To find the biaxial strain in the (001) plane that brings the minimum direct gap of Ca2In2O5 (Ima2) to 1.35 eV (tolerance 0.01 eV), we ran a series of r2SCAN calculations in the unnamed code. All calculations were performed on structures relaxed beforehand with PBE. Only the settings -1, -0.5, 0, +0.5 and +1 % are accessible in the present set of runs.

Starting from 0 %, we obtain 1.43 eV. This is too high. Since one run does not show which direction to take, a second run was made at −0.5 %, giving 1.46 eV.

Linear estimation from the last two results places the target near +1.33 %, so we ran +1 %, which yields 1.35 eV. Since this result is within the tolerance, no further runs were needed. In total, the search took three runs.